We search 8 crystals of space group R-3m that contain carbon for a maximum zone-centre phonon frequency without LO shift of 1314.8 cm⁻¹, within 40.0 cm⁻¹. Each candidate is calculated in turn with LDA in SIESTA.

Earlier calculations give the mean nearest-neighbour distance for each candidate. These values are listed below.

```
candidate  mean nearest-neighbour distance (Å)
C                                        1.429
CaP2C                                    1.959
CdCN2                                    1.520
Sc2CN                                    2.241
In2CN                                    2.345
ZrWC2                                    2.208
CaAs2C                                   2.064
HfWC2                                    2.198
```

Earlier results for crystals of space group R-3m that contain carbon show that those with a larger mean nearest-neighbour distance mostly have a lower maximum zone-centre phonon frequency without LO shift. This guides the choice.

We start with Sc2CN, which gives 627.1 cm⁻¹. This is too low. A crystal with a smaller mean nearest-neighbour distance is next: CaAs2C, with 2.064 Å. It gives 1107.3 cm⁻¹. A straight line through the last two results puts the target at a mean nearest-neighbour distance of about 1.988 Å. Of those left, CaP2C is nearest, with 1.959 Å. It gives 1296.6 cm⁻¹. This meets the target of 1314.8 cm⁻¹. The search ends here.